Objective: find the biaxial strain in the (100) plane at which the strain normal to the plane of B3PN2 (I-4m2) reaches 0.35 %, within 0.07 %. Method: GFN1-xTB calculations in tblite. Only the settings -2, -1, +1 and +2 % can be run.

Run 1 at +1 %: -0.32 %. Value so far: too low. Known behaviour: a crystal that is stretched in a plane usually gets thinner across it. Next setting: -1 %, result 0.36 %. This satisfies the tolerance, so no further runs are needed. Total: two runs. Interpolated between runs, the value would be exactly 0.35 % at roughly -0.97 %.